**Step by step: choosing the share of Li replaced by Cs for a wanted lattice parameter a in LiBr (rock salt)**

Our goal was a lattice parameter a of 6.33 Å, within 0.09 Å, for LiBr (rock salt). The question was which share of Li replaced by Cs gave this, and we found out by calculation with PBEsol in Quantum ESPRESSO. We restricted ourselves to 0, 25, 50, 75 and 100 %, because no calculations could be carried out at any other setting.

We began with a run at 50 %, which gave 6.70 Å. Too high. One run did not tell us the direction, so we made a second one at 100 % and got 7.19 Å. The last step went the wrong way, so we moved to the other side, to 0 %. It gave 5.41 Å. Since the target fell between the values at 0 % and 50 %, the next run was at 25 %, in between. The result was 6.28 Å. The run at 25 % gave 6.28 Å, which met the target. In total we made four runs. For reference, interpolation between the runs suggested that exactly 6.33 Å lay at about 28.0 %.